**The lattice parameter a of GaN (wurtzite) as a function of pressure**

I looked for the pressure at which GaN (wurtzite) has a lattice parameter a of 3.1694 Å, allowing 0.0030 Å either way, and used PBEsol in CP2K for every run. The available settings are 0, 3, 6, 9 and 12 GPa. No runs are possible between or beyond these values.

I started at 0 GPa, which gave 3.2009 Å. At this point the result was too high. It is known that pressure usually shortens the lattice parameters, and that told me which side to search on. The next setting was 6 GPa, with a result of 3.1683 Å. Since this lies within the tolerance, no further runs were needed. The search took two runs in total.